Which of 14 crystals of space group P4mm has a volume per atom of 43.85 Å³, within 1.00 Å³? We calculate the volume per atom for one candidate at a time with PBE in VASP. The candidates and their known mean atomic mass are as follows.

| candidate | mean atomic mass (u) |
|---|---|
| Ba4ZrHf3S2O10 | 70.0 |
| CsRbClF | 68.2 |
| LiBiSe2 | 93.5 |
| MnFe4Ni3Pt2 | 84.5 |
| ZrHfTi2N4 | 52.7 |
| MnFeNiPt | 91.1 |
| SmB5P | 33.6 |
| CeYCu4Si2Ge2 | 68.5 |
| Ga8Te3Se2S3 | 74.7 |
| NaRu2BiO6 | 53.0 |
| Al2CoNi2Pt | 70.9 |
| La2Ni4Ge3P | 76.1 |
| Ta3SbSe10 | 103.9 |
| CeTi2Ga2Sb | 82.8 |

Earlier results for crystals of space group P4mm link the two properties: a higher mean atomic mass usually means a larger volume per atom. We use this to choose. NaRu2BiO6 is tried first. Its volume per atom is 12.59 Å³. This lies below the target. We move to a higher mean atomic mass and pick Ta3SbSe10 (103.9 u). It gives 44.43 Å³. So this crystal is the one. The search took two runs.